For BaSrSb4O12 (P2/m), the minimum direct gap depends on the strain along [100] under uniaxial stress. This search finds the strain along [100] under uniaxial stress that gives a minimum direct gap of 2.99 eV, within 0.01 eV. The calculations are done with PBEsol in GPAW 26.7.0. Only the settings 0, +0.75, +1.5 and +2.25 % are available for runs.

A first calculation is made at +2.25 %. It returns 2.90 eV.

An extreme setting was used first. Its result is too low. This leaves the settings on one side only. The workflow selects +1.5 % from them and obtains 2.94 eV.

The last two results define a straight line. This line meets the target at about +0.56 %. The next run uses the nearest setting, +0.75 %, and gives 2.99 eV.

The result is close enough to the target. The search finishes after three runs.